The question is which pressure brings the band gap of H2C3S2 (P2_1/c) to 1.502 eV, within 0.040 eV. It is answered with HSE06+D3(BJ) in VASP 6.6.1. Structure relaxation was done with r2SCAN+D3(BJ) prior to the calculations listed here. Values are available at 0, 2, 4, 6 and 8 GPa. Other settings have no entries.

The search begins at 0 GPa, with a result of 2.217 eV. The first run used a setting at one end of the range. Its result was too high. Only settings on one side are left. The next run uses 2 GPa and gives 1.960 eV. By a straight line through the last two points, the target lies at about 5.6 GPa. Nearest setting: 6 GPa. Result: 1.630 eV. A linear estimate from the last two runs gives about 7.6 GPa. We run at the nearest setting, 8 GPa, and get 1.504 eV. This is close enough to 1.502 eV. The search is complete.